### Searching crystals that contain strontium for a crystal with a chosen maximum zone-centre phonon frequency without LO shift

One of 10 crystals that contain strontium is wanted with a maximum zone-centre phonon frequency without LO shift of 253.5 cm⁻¹, within 20.0 cm⁻¹. Candidates are calculated one at a time with SevenNet-l3i5, using SevenNet 0.13.0. For every candidate, the bulk modulus is known from previous calculations, as the following table shows.

\begin{tabular}{lrr}
\hline
candidate & structure & bulk modulus (GPa) \\
\hline
Ba2SrZr3O9 & P-3m1 & 150.27 \\
BaSrRu2O6 & Amm2 & 137.90 \\
Sr3Nb2SnO9 & P4/mmm & 155.66 \\
Sr3Hf2NbO9 & P4/mmm & 166.02 \\
Sr3MgNb2O9 & P-3m1 & 132.97 \\
BaSrHgP2 & Cmc2\_1 & 38.65 \\
Sr2NbAlO6 & P4/mmm & 161.63 \\
SrSnF4 & R-3m & 67.70 \\
SrZrNi4P4 & C2/m & 126.74 \\
Sr2TiGeO6 & Fm-3m & 168.27 \\
\hline
\end{tabular}

The choice is guided by a trend seen in earlier results for crystals that contain strontium: those with a higher bulk modulus mostly have a higher maximum zone-centre phonon frequency without LO shift as well. The first candidate is Sr2NbAlO6, and its maximum zone-centre phonon frequency without LO shift comes out at 733.1 cm⁻¹. Being too high, the result points towards a lower bulk modulus, so SrSnF4 is tried next. Its bulk modulus is 67.70 GPa, and it yields 281.2 cm⁻¹. Since the value is above the target, the search moves to a crystal with a lower bulk modulus, namely BaSrHgP2 (38.65 GPa), which gives 254.4 cm⁻¹. That is within the tolerance, so this crystal is the one the search was looking for, found after three runs.